We sought the share of S replaced by Te at which the band gap of MoSeS (single layer) reaches 1.318 eV, within 0.020 eV, using PBEsol calculations in FLEUR MaX-R8.1. The crystal structures used in these calculations had previously been relaxed at the r2SCAN level. Runs can be carried out only at 0, 25, 50, 75 and 100 %, with no intermediate settings.

Starting at 25 %, we obtain 1.415 eV. This is too high, and since a single run does not show which direction to take, a second run was made at 75 %, giving 1.267 eV. From a straight line through the last two points, the target should lie at roughly 58 %. The run at 50 %, the nearest setting available, yields 1.366 eV. The search ends without a setting inside the tolerance. The neighbouring settings 50 % and 75 % give results on either side of 1.318 eV, and of these, 50 % is the closer, with 1.366 eV. Linear interpolation between the two gives about 62 % for the target.